We look for the share of Mn replaced by Ti that gives MnB2 (P6/mmm) a volume per atom of 7.941 Å³, within 0.050 Å³, using PBE calculations in the unnamed plane-wave code. Runs can only be set up at the following settings: 0, 33.3, 66.7 and 100 %.

The first run, at 66.7 %, gives 8.335 Å³. The value is too high. One run alone does not tell the direction, so we try 0 % next and get 7.541 Å³. Next, a linear estimate from the last two runs gives about 34 %, so the run is made at 33.3 %. It gives 7.942 Å³. The target of 7.941 Å³ is now met within the tolerance, and the search is complete.